### Searching crystals of space group P4/mmm for a chosen density of states near the Fermi level

This example shows how to search 12 crystals of space group P4/mmm for a density of states near the Fermi level of 0.483 states/eV per atom, to within 0.030 states/eV per atom, by calculating the density of states near the Fermi level of one candidate at a time with PBE in CP2K. A separate method, PBEsol, was used to relax the crystal structures before these calculations were run. The mean atomic mass is already known for all the candidates. It is listed below.

```
candidate  mean atomic mass (u)
CaMoSO2                      40
Ir2SiGe                     121
FeNiAu2                     127
Al4CoNi3                     43
CoPtW6                      170
Hf2VRh                      128
Ir2Pb2O5                     98
Ca2TiMoO6                    32
Sc2V2NiAg                    60
MnGa2Cu                      64
Al3Cu2Ag                     53
Cr2FeRuN                     55
```

A helpful pattern from earlier results on crystals of space group P4/mmm is that a higher mean atomic mass usually comes with a higher density of states near the Fermi level. We follow it when choosing.

Our first calculation is for CoPtW6, and it gives 0.886 states/eV per atom. The result is above the target, so the next candidate should have a lower mean atomic mass. We choose Ir2SiGe, with 121 u, and get 0.477 states/eV per atom. That falls within the tolerance, so the search among the crystals is complete.